This study addressed the share of O replaced by S required for a band gap of 1.852 eV in WMoO4 (single layer), within 0.030 eV. The band gap was calculated with TPSS using VASP. The geometries were taken from an earlier relaxation with PBEsol. Only the settings 0, 25, 50, 75 and 100 % were available for the calculations.

At 75 %, the initial run resulted in 1.528 eV. As the value lay below the target and its dependence on the setting was not yet known, a second point at 50 % was calculated. It gave 1.287 eV. Reversing the direction of the last step, a run at 100 % gave 1.834 eV. The target of 1.852 eV was thus met within the tolerance, and no further runs were made.

For reference, the complete set of runs is tabulated below in the order of execution.

```
share replaced (%)  band gap (eV)
75                          1.528
50                          1.287
100                         1.834
```